Working out the share of Se replaced by S needed for a given ionisation energy in BiSbTeSe2 (single layer)

We wanted to find the share of Se replaced by S at which BiSbTeSe2 (single layer) had an ionisation energy of 5.767 eV, give or take 0.020 eV. For that we ran PBEsol in the unnamed plane-wave code. Only the settings 0, 50, 75 and 100 % are admissible for the calculations.

At 75 %, the starting point, the calculation gave 5.875 eV. The value so far was too high. One point could not tell us the direction, so a second run at 100 % was needed, and it gave 6.009 eV. From the last two runs, a linear estimate gave about 55 %. We could not run exactly there, so we took 50 % and got 5.770 eV. That was within the tolerance, so we stopped there.